## Adjusting biaxial strain in the (001) plane to reach a set band gap in GaInS3 (C2/m)

Runs with r2SCAN in GPAW were made to find the biaxial strain in the (001) plane at which GaInS3 (C2/m) had a band gap of 1.162 eV, within 0.008 eV. Only the settings -0.5, 0, +0.5 and +1 % were available for the runs.

Starting at 0 %, the calculated value was 1.267 eV. As the value exceeded the target and one run could not show the direction, a second run was made at +0.5 %. It returned 1.215 eV. A straight line through the last two runs reached the target at about +1.01 %. The nearest setting available was +1 %, which gave 1.160 eV. This value was accepted as within the tolerance, which ended the search.